At which biaxial strain in the (0001) plane does the density of TiCoGe (P-62m) reach 7.125 g/cm³, within 0.007 g/cm³? Calculations with MACE-MPA-0 in MACE answer this. The available settings are -0.8, 0, +0.8 and +1.6 %. No others can be used.

At 0 %, the first run yields 7.212 g/cm³.

The current result is too high. Because stretching a crystal usually lowers its density, the search turned to +0.8 %, which gave 7.165 g/cm³.

The last two runs define a straight line. It meets the target near +1.48 %. The nearest setting we can use is +1.6 %, which gives 7.124 g/cm³.

This is close enough to the target of 7.125 g/cm³. The search stops here.